**Density of ZrC (rock salt) as a function of share of C replaced by N, and where it meets the target**

For ZrC (rock salt), the aim is to find the share of C replaced by N at which the density becomes 6.71 g/cm³, within 0.03 g/cm³. This was done with PBEsol, using VASP 6.6.1. I should say that runs are possible at 0, 25, 50, 75 and 100 % and at nothing in between.

The first run, at 25 %, gave 6.88 g/cm³. That is too high, and from one run alone it isn't clear which way to go, so the second run was at 75 %. It gave 7.22 g/cm³. The result moved away from the target, so I went to the other side, to 0 %, which gave 6.73 g/cm³. That meets the target within the tolerance, so there was no need to go further. In all, the search used three runs.